Calculations with r2SCAN in VASP 6.6.1 were run to find the share of In replaced by Al that brings the lattice parameter c of InO (I4/mmm) to 8.3025 Å, within 0.0600 Å. Only the following settings are available for the runs: 0, 25, 50, 75 and 100 %.

Starting at 25 %, the calculation yields 9.3322 Å. With the value above the target and only one run so far, a second run at 75 % is needed. It yields 8.7263 Å. The last step went the right way but not far enough, so the next run is at 100 %, further on. It gives 8.2908 Å. This lies within the tolerance, and the search ends here. Between the runs, interpolation gives about 99.3 % for exactly 8.3025 Å.